Target: an electron affinity of 3.0 eV, within 0.1 eV, among 9 films with (11-20) faces. Each candidate is calculated in turn with PBEsol in VASP 6.6.1. The calculations use structures relaxed with PBE.

The band gap of each candidate is known from earlier calculations:

```json
[
  {"candidate": "Al2PN(11-20)", "crystal structure": "P3m1", "film": "3.5 Å", "band gap (eV)": 2.575},
  {"candidate": "Al2InN3(11-20)", "crystal structure": "–", "film": "10 Å, In at the surface", "band gap (eV)": 1.101},
  {"candidate": "BN(11-20)", "crystal structure": "wurtzite", "film": "6.4 Å", "band gap (eV)": 3.535},
  {"candidate": "ZnSnAsP(11-20)", "crystal structure": "R3m", "film": "8.3 Å", "band gap (eV)": 0.337},
  {"candidate": "SnGeSiC(11-20)", "crystal structure": "R3m", "film": "3.8 Å", "band gap (eV)": 0.817},
  {"candidate": "ZnCdO2(11-20)", "crystal structure": "R3m", "film": "6.9 Å", "band gap (eV)": 0.878},
  {"candidate": "Si3Ge(11-20)", "crystal structure": "R3m", "film": "7.8 Å, H-capped", "band gap (eV)": 1.112},
  {"candidate": "AlInP2(11-20)", "crystal structure": "R3m", "film": "6.1 Å", "band gap (eV)": 0.621},
  {"candidate": "CdHgTeSe(11-20)", "crystal structure": "–", "film": "9 Å, Te at the surface", "band gap (eV)": 1.128}
]
```

Among films with (11-20) faces, a larger band gap has mostly gone with a smaller electron affinity in earlier results. The search uses this as a guide.

First, Al2InN3(11-20) is calculated: 4.2 eV. The result is too high. Next is Al2PN(11-20), whose band gap is larger (2.575 eV), giving 3.2 eV. This is too high, so a crystal with a larger band gap is next: BN(11-20), at 3.535 eV. It gives 3.0 eV. With the target of 3.0 eV met within tolerance, this crystal ends the search. In total, three runs were made.